## Screening of point defects in crystals that contain titanium for a wanted change in volume per atom

The search concerns 9 point defects in crystals that contain titanium, of which one with a change in volume per atom of 1.20 % (within 0.04 %) is wanted. Each change in volume per atom is calculated separately with BEEF-vdW in VASP. Values of the distance to the site's neighbours, obtained in earlier calculations, are given for each candidate in the following table.

| candidate | crystal structure | defect | mean distance to neighbours (Å) |
|---|---|---|---|
| TiB2 | P6/mmm | 12.5% Nb | 2.4068 |
| TiAlCu2 | Heusler | Cd-doped, cell of 32 atoms | 2.7075 |
| SrTiO3 | I4/mcm | Ag-doped, cell of 40 atoms | 2.0882 |
| Ti3In | P6_3/mmc | Hf-doped, cell of 24 atoms | 2.9922 |
| TiO2 | I4_1/amd | Y-doped, cell of 54 atoms | 2.1938 |
| Ti | hcp | Cd-doped, cell of 36 atoms | 2.9389 |
| TiNb2Mo3 | P4/mmm | Hf-doped, cell of 24 atoms | 2.8269 |
| Ti3AlC | Pm-3m | Zr-doped, cell of 40 atoms | 2.1952 |
| TiTaAl2 | P4/mmm | Ga-doped, cell of 32 atoms | 2.8527 |

The choice is guided by earlier results for point defects in crystals that contain titanium, in which those with a larger distance to the site's neighbours mostly have a smaller change in volume per atom. The search starts with Ga-doped TiTaAl2, giving −0.12 %. As the value is too low, Zr-doped Ti3AlC is calculated next, its distance to the site's neighbours being smaller at 2.1952 Å. The result is 1.21 %. The target is met by this crystal, so no further candidates are examined.